We want to find the share of In replaced by Y at which Ga3InN4 (Pm) has a volume per atom of 12.717 Å³, give or take 0.030 Å³. The runs use r2SCAN in the unnamed code. The settings available for a run are 0, 33.3, 66.7 and 100 %, and nothing in between.

To begin, we calculate at 100 %. The result is 12.926 Å³.

With the first run at the end of the range already too high, every remaining candidate lies on one side. The workflow picks 66.7 % and obtains 12.726 Å³. Since the value is within the tolerance, the workflow stops at this point.